Here the strain along [0001] under uniaxial stress is varied until the band gap of TiSiC2 (R3m) comes to 1.18 eV, allowing 0.01 eV either way. Each run is an optB88-vdW calculation in VASP. Before these calculations, the structures had been relaxed with a different method, PBEsol. Only the following settings can be run: 0, +1.2, +2.4 and +3.6 %.

I started at 0 %, which gives 1.30 eV.

At an end of the range, the first value was too high. There is nothing further out to try, so the search steps inward to +2.4 %, where the value is 1.24 eV.

Still short of the target, though moving the right way, so I continued to +3.6 %, which gives 1.17 eV.

That counts as a match for the target, and the search is finished after three runs.

For reference, interpolation between the runs puts exactly 1.18 eV at about +3.43 %.